Adjusting the strain along [010] under uniaxial stress to set the effective hole mass of HfTi3O8 (Immm)

For HfTi3O8 (Immm), we searched for the strain along [010] under uniaxial stress yielding an effective hole mass of 2.8 mₑ within 0.1 mₑ, with each run calculated at the PBE level in the unnamed plane-wave code. Runs can be carried out only at -0.75, 0, +0.75 and +1.5 %, with no intermediate settings.

We began at −0.75 %, which yields 2.5 mₑ.

With the first run placed at one end of the range of settings and its result too low, all remaining candidates lie on a single side. Among them, +0.75 % comes next, and it gives 3.1 mₑ.

According to a linear estimate from the last two runs, the target is reached at about 0.00 %. At 0 %, the closest available setting, we find 2.8 mₑ.

This value is within the tolerance, so the search ends after three runs.

For completeness, every run discussed in this section is collected in the following table in chronological order.

\begin{tabular}{lr}
\hline
strain (\%) & hole mass (mₑ) \\
\hline
-0.75 & 2.5 \\
0.75 & 3.1 \\
0 & 2.8 \\
\hline
\end{tabular}